We want the biaxial strain in the (001) plane at which Cu (fcc) has an electron mean free path at 300 K of 39.56 nm, with a tolerance of 0.07 nm. Each run is a PBEsol calculation in the unnamed plane-wave code. Runs can be done at 0, +0.75, +1.5 and +2.25 %, and at no other setting.

We start at 0 %. The result is 40.45 nm. The result of the first run, made at the edge of the range of settings, was above the target. This leaves settings on one side only. Of these, +1.5 % is run next, with the result 39.58 nm. This lies within the tolerance around the target, and the search is complete after two runs.